Determination of the thickness of a film with (110) faces at which CdS (zinc blende) attains a given electron affinity

The question to be answered is at which thickness of a film with (110) faces the electron affinity of CdS (zinc blende) reaches 4.35 eV, within 0.03 eV. It is answered by calculations with PBE in Quantum ESPRESSO. Only a limited set of settings is available for the calculations, namely 4.2, 6.3, 8.4 and 10.5 Å.

A first run is made at 10.5 Å, and a value of 4.44 eV is obtained. The first run is made at an extreme setting and yields a value that is too high. The remaining settings all lie on one side of it, so 8.4 Å is chosen next. The result is 4.37 eV. The target of 4.35 eV is thus met within the tolerance, and the search is complete after two runs.